**Which biaxial strain in the (010) plane gives CuSn4 (Ccce) the wanted mean nearest-neighbour distance**

Question: at which biaxial strain in the (010) plane does the mean nearest-neighbour distance of CuSn4 (Ccce) reach 2.800 Å, within 0.002 Å? Answered by calculations with MACE-MPA-0 in MACE 0.3.16. Available settings for the runs: -3, -1.5, 0, +1.5 and +3 %. No other values can be run.

Run 1, at -1.5 %, gives 2.783 Å. Value too low at this point. Because stretching a crystal usually moves its atoms apart, the correction points toward 0 %. Run at 0 %: 2.790 Å. A straight line through the last two runs reaches the target at about +2.1 %. Nearest available setting +1.5 %: 2.800 Å. The target was 2.800 Å, and this result is within tolerance. Done.